# Which of the crystals of three elements meets the Young's modulus requirement

Among 14 crystals of three elements, the task is to find one with a Young's modulus of 152.6 GPa, within 9.0 GPa. The Young's modulus is calculated with MACE-MPA-0 in MACE, one candidate at a time. From earlier calculations, the volume per atom is already known for each candidate. The values are as follows.

| candidate | volume per atom (Å³) |
|---|---|
| Al2FeCo3 (P-3m1) | 11.7 |
| V3Zn8Ag (P4/mmm) | 14.5 |
| GdMn2Sb2 (P-3m1) | 24.5 |
| ZnAl3In (P-1) | 18.7 |
| TaNbN (Cm) | 13.7 |
| HfTiC2 (P4/nmm) | 11.6 |
| FeCo2Pd2 (I4/mmm) | 13.2 |
| Pb2SeS (Pmn2_1) | 28.9 |
| TiMnN (I-4m2) | 11.4 |
| Al4As3P (Pm) | 22.8 |
| ScZnAu6 (C2/m) | 17.8 |
| AlAg6Sb (Pmm2) | 18.7 |
| Al2Ni7Si2 (P-6m2) | 12.0 |
| Co3Ag2Ru (P3m1) | 13.8 |

In earlier results for crystals of three elements, the volume per atom and the Young's modulus mostly move in opposite directions, so that a larger volume per atom tends to mean a lower Young's modulus. The candidates are picked with this in mind.

We start with TaNbN, which gives 264.4 GPa.

Since the value is too high, the next choice is ZnAl3In, with a larger volume per atom of 18.7 Å³. The result is 34.9 GPa.

A linear estimate from the last two results places the target near a volume per atom of 16.1 Å³. The closest remaining candidate is V3Zn8Ag (14.5 Å³), which gives 142.8 GPa.

From the last two results, a straight line reaches the target at a volume per atom of roughly 14.1 Å³. The remaining candidate closest to this is Co3Ag2Ru, at 13.8 Å³, and it gives 155.7 GPa.

The result lies within the tolerance, which makes this the crystal the search set out to find.